Calculations with PBEsol in VASP were used to find the biaxial strain in the (001) plane that brings the density of GaCo (CsCl type) to 9.48 g/cm³ within 0.01 g/cm³. Within this data set, the setting takes the values -4.5, -3, -1.5 and 0 % only.

Starting at -1.5 %, the calculation gives 9.37 g/cm³. It is known that stretching a crystal usually lowers its density. As the value so far is too low, the next run used -3 % and yielded 9.42 g/cm³.

From a straight line through the previous two runs, the target is expected at about -4.8 %. The next run was therefore made at -4.5 % and gives 9.48 g/cm³. This meets the target within the tolerance, so the search terminates.